The aim is a density of states near the Fermi level of 1.134 states/eV per atom for TaWMo (P3m1), with a tolerance of 0.030 states/eV per atom. The required share of W replaced by Co is located by a series of PBE calculations in VASP. The settings considered here are restricted to 0, 33.3, 66.7 and 100 %.

The search is begun at 33.3 %, where 0.750 states/eV per atom is found. This value is too low, and a single run does not show in which direction to proceed, so a second run is made at 66.7 %. It gives 0.958 states/eV per atom. A straight line through the last two runs reaches the target at about 95 %. The nearest available setting, 100 %, gives 1.135 states/eV per atom. With this value, the target of 1.134 states/eV per atom is met within the tolerance, so the search was ended after three runs.